## Finding the biaxial strain in the (0001) plane at which LuSi2 (P6/mmm) reaches a given Fermi velocity

The task is to find the biaxial strain in the (0001) plane at which LuSi2 (P6/mmm) has a Fermi velocity of 6.98 ×10⁵ m/s, within 0.01 ×10⁵ m/s. For this, calculations are made with PBE in GPAW. Runs are restricted to a fixed set of settings, namely 0, +0.5, +1 and +1.5 %.

A value of 7.06 ×10⁵ m/s is found in the first run, which is made at +1 %.

This value is too high. From a single run it cannot be told in which direction to go, so a second run is made at +0.5 %. It gives 6.98 ×10⁵ m/s.

At +0.5 %, 6.98 ×10⁵ m/s is obtained, which is close enough to 6.98 ×10⁵ m/s. In total, two runs were needed.